The mean nearest-neighbour distance of MoPbO3 (cubic perovskite) as a function of pressure

This section follows a search for the pressure at which the mean nearest-neighbour distance of MoPbO3 (cubic perovskite) equals 2.169 Å within 0.001 Å, using PBE in Quantum ESPRESSO 7.5. We cannot choose the setting freely, because runs are possible only at 0, 2, 4 and 6 GPa.

A first calculation at 0 GPa yields 2.176 Å. As pressure usually brings the atoms closer together, and the present value is too high, the search moves towards 2 GPa. With this setting we obtain 2.169 Å. Since this lies within the tolerance, no further runs are needed. In total the search took two runs.